# Matching a set band gap: survey of crystals that contain silicon

The task is to find which of 12 crystals that contain silicon has a band gap of 6.424 eV, to within 0.300 eV. The band gap is calculated for one candidate at a time with SCAN in GPAW 26.7.0. Relaxed structures from PBEsol served as the starting point for these calculations.

For guidance, the mean atomic mass of each candidate, already known, is tabulated below.

| candidate | structure | mean atomic mass (u) |
|---|---|---|
| Si3SnO8 | P-4 | 27.58 |
| LaIrSi3 | I4mm | 83.08 |
| SiO2 | P1 | 20.03 |
| Si2Sn5C | P3m1 | 82.72 |
| Hf2SiGeO8 | C2 | 48.81 |
| Na2CdSiO4 | Pmm2 | 31.31 |
| GeSiC2 | P-4m2 | 31.18 |
| Si7Ge | Cm | 33.65 |
| SiO2 | Ima2 | 20.03 |
| NbSi3Ge2C2 | Amm2 | 43.31 |
| CoPt2Si6 | Immm | 68.62 |
| NiSi | CsCl type | 43.39 |

In crystals that contain silicon, earlier calculations show the band gap tending to be smaller when the mean atomic mass is higher. Candidates are chosen with this in mind.

1. We began with NiSi, which gives 0.000 eV.
2. The value falls short of the target. We therefore moved to SiO2 (P1), whose mean atomic mass is lower at 20.03 u, and obtained 6.449 eV.

That matches the target of 6.424 eV, so this is the crystal being looked for.